For Be4I5Br3 (P1), we want to find the pressure at which the mean nearest-neighbour distance comes to 2.2794 Å, within 0.0007 Å. We answer this with calculations using PBE+D3(BJ) in VASP. Before we look for an answer, keep in mind that calculations can only be run at a fixed set of settings, namely 0, 0.5, 1 and 1.5 GPa.

As a starting point we choose 1 GPa, and the calculation gives 2.2745 Å.

The value so far is too low. We know that pressure usually brings the atoms closer together, so the next setting should lie on the side this points to. We try 0.5 GPa, which gives 2.2790 Å. This is within the tolerance, so we stop. In total the search needed two runs.